Suppose we need AlGaSbAs (P3m1) with a transverse strain of 0.185 %, within 0.030 %. Which strain along [1-100] under uniaxial stress achieves this? Calculations with SevenNet-0+D3(BJ) in SevenNet will tell. Calculations are available only at the following settings: -1, -0.5, +0.5 and +1 %.

Starting at +0.5 %, the calculation yields −0.157 %. So far the result is too low. We know that a crystal that is stretched in one direction usually shrinks across it. Following that, the next run uses −1 % and yields 0.329 %. The linear estimate from the last two runs is about −0.56 %. Taking the nearest setting, −0.5 %, we find 0.165 %. Here the result meets the target within the tolerance, and the search is complete after three runs.